The biaxial strain in the (0001) plane is varied until the calculated volume per atom of TaAs (WC type) comes within 0.070 Å³ of 16.679 Å³. All runs use PET-MAD-S 1.6 in UPET. Runs are restricted to the settings -3, -1.5, 0, +1.5 and +3 %.

The search begins at 0 %, where the result is 17.348 Å³.

At this stage the result was too high. It is known that stretching a crystal usually gives it more volume. Accordingly, the search moved to −1.5 %, where the calculated value was 17.003 Å³.

A straight line through the last two runs reaches the target at about −2.9 %. The nearest available setting, −3 %, gives 16.663 Å³.

This result lies within the tolerance, and the search ended.

In order of execution, the runs were as follows.

\begin{tabular}{lr}
\hline
strain (\%) & volume per atom (Å³) \\
\hline
0 & 17.348 \\
-1.5 & 17.003 \\
-3 & 16.663 \\
\hline
\end{tabular}